# Dependence of the density of CdO (rock salt) on the share of Cd replaced by Mg

The question here is which share of Cd replaced by Mg gives CdO (rock salt) a density of 8.151 g/cm³, within 0.200 g/cm³. It is answered by a series of PBEsol calculations in VASP 6.6.1. Calculations are available only at the settings 0, 25, 50, 75 and 100 %.

The first run, at 75 %, gives 4.875 g/cm³. Since the result is too low and its dependence on the setting is not yet known, a second calculation is made at 50 %, giving 6.043 g/cm³.

A straight line through the last two runs reaches the target at about 5 %. The nearest available setting is 0 %, which gives 8.178 g/cm³. That result is within the tolerance, and the search is complete after three runs.

The table below lists all runs described above, in the order in which they were carried out.

```
share replaced (%)	density (g/cm³)
75	4.875
50	6.043
0	8.178
```